Search among crystals of space group Cm that contain sulfur for a given volume per atom

The question is which of 16 crystals of space group Cm that contain sulfur reaches a volume per atom of 21.1 Å³, with a tolerance of 0.4 Å³. Candidates are calculated individually with PBE+D3(BJ) in VASP 6.6.1. The candidates and their known mean atomic mass are as follows.

```
candidate      mean atomic mass (u)
ReMoSe2S2                        84
In3Se2S                          89
Nb3Se5S                          78
Sb4Te2Se3S                      101
ZrPdWS6                          64
V2AsPS6                          40
In2Sb2Te3S3                      95
Ta2PdSe2S4                       84
VWMo2S3O5                        50
Mo3Se2S4                         64
BiSb2AsTe4S2                    110
Hf2TaSe4S2                      102
Bi2Sb2Te2Se3S                   119
TaMoTe2S2                        99
ZrHf3SeS7                        78
Ta2PdTe2S4                       95
```

To steer the search, the trend from earlier results for crystals of space group Cm that contain sulfur is used. Where the mean atomic mass is higher, the volume per atom is mostly larger as well.

1. The first calculation, for Bi2Sb2Te2Se3S, yields a volume per atom of 28.7 Å³.
2. Above target. Next is ReMoSe2S2, chosen for its lower mean atomic mass (84 u), with the result 18.3 Å³.
3. The value falls short of the target, so the search moves to a higher mean atomic mass. TaMoTe2S2, at 99 u, gives 21.4 Å³.

This crystal meets the target, which ends the search.